Here I determine the share of F replaced by Cl at which BaF2 (Pnma) reaches a maximum zone-centre vibration frequency of 314 cm⁻¹, within 7 cm⁻¹, by calculation with PBEsol in the unnamed code. I can only carry out calculations at 0, 37.5, 62.5, 75 and 100 % and at no other setting.

I start at 62.5 %, which gives 271 cm⁻¹. The result falls short of the target. I do not yet know the direction, so I try 37.5 % next, giving 318 cm⁻¹. The result lies within the tolerance, and I end the search.